Share of Sb replaced by As as a handle on the longitudinal speed of sound of GaSb (zinc blende)

At which share of Sb replaced by As does the longitudinal speed of sound of GaSb (zinc blende) reach 4.00 km/s, to within 0.04 km/s? We answer this with PET-MAD-S 1.6 calculations in UPET. We can run the calculations at 0, 25, 50, 75 and 100 %, and at no other settings.

The first run, at 100 %, gives 4.71 km/s.

Starting from an extreme setting gave a value that is too high. That leaves settings on one side only, and the next run, with 50 %, gives 4.36 km/s.

That moved toward the target but not far enough. The next run, at 25 %, gives 4.16 km/s.

A straight line through the two latest results hits the target at about 5 %. The closest setting is 0 %, with a result of 3.98 km/s.

That is within the tolerance, which ends the search after four runs.